Controlling the band gap of Si3Sn3N8 (Pm) through the strain along [001] under uniaxial stress

A search was made for the strain along [001] under uniaxial stress at which the band gap of Si3Sn3N8 (Pm) equals 1.392 eV to within 0.008 eV, using PBEsol as implemented in GPAW 26.7.0. Only the settings -1.6, -0.8, 0, +0.8 and +1.6 % can be examined, as the runs are restricted to these values.

A first run at 0 % produces 1.429 eV.

The value is too high, but the direction of the required change is not yet known. A calculation at +0.8 % gives 1.389 eV.

This lies within the tolerance, and the search ended there.